For C4S3N5 (P-1), the pressure is varied until the lattice parameter c comes to 9.64 Å within 0.02 Å. Method: r2SCAN+D3(BJ)-ATM, program: the unnamed code. No settings other than 0, 1, 2 and 4 GPa can be run.

A first run at 0 GPa gives 9.95 Å.

The value so far is too high. Since pressure usually shortens the lattice parameters, the next setting was taken on the side this indicates: 2 GPa, which gave 9.65 Å.

This falls within the tolerance, so no further settings were tried.